### Search over biaxial strain in the (010) plane for a target mean nearest-neighbour distance in ScAlGa4In2Se12 (P1)

The search described below seeks the biaxial strain in the (010) plane at which ScAlGa4In2Se12 (P1) has a mean nearest-neighbour distance of 2.4958 Å, within 0.0007 Å, with every run done with PBEsol in the unnamed plane-wave code. Runs are available at -1.5, -0.75, 0, +0.75 and +1.5 % and at no other settings, which means the setting in question can only be one of these.

The first run, at 0 %, gives 2.4992 Å. It is known that stretching a crystal usually moves its atoms apart. With the current value too high, this pointed the search toward -0.75 %, and the run there gave 2.4957 Å. This lies within the tolerance, so the search ends here after two runs. An interpolation between the runs places the exact value of 2.4958 Å at roughly -0.729 %.